Task: among 12 crystals that contain silicon, find one with a mean nearest-neighbour distance of 1.9372 Å, within 0.0300 Å. Method: LAK. Program: VASP. One candidate per run.

The table gives the known mean atomic mass of each candidate.

```
candidate,mean atomic mass (u)
HfTi2SiC4 (P3m1),43.8
SiSn3 (P3m1),96.1
Si2Sn (P3m1),58.3
TiCoPt2Si4 (Pm),76.2
Si3N4 (P6_3/m),20.0
W2SiGe (Cmmm),117.1
CsKSiF6 (F-43m),34.9
ZrTiWSi6 (P2),54.6
Mo2Si3Ge (Amm2),58.1
Cd4SiSnO8 (P2/m),51.7
CoNiSi4 (P4/mmm),38.3
HfPtSi (half-Heusler),133.9
```

Earlier results for crystals that contain silicon show a trend. Those with a higher mean atomic mass mostly have a larger mean nearest-neighbour distance. This guides the choice of candidates.

Start with Si2Sn. The run gives 2.4927 Å. The last result is too high, so the search moves to a lower mean atomic mass. Si3N4 (20.0 u) gives 1.7332 Å. A straight line through the last two results puts the target at a mean atomic mass of about 30.3 u. Closest among those left is CsKSiF6 (34.9 u), which gives 2.0000 Å. Search ended. Based on the results so far and the search rule, the wanted crystal should have a mean atomic mass between 20.0 u and 34.9 u. No untried candidate lies in this range. The closest result was that of CsKSiF6, with 2.0000 Å.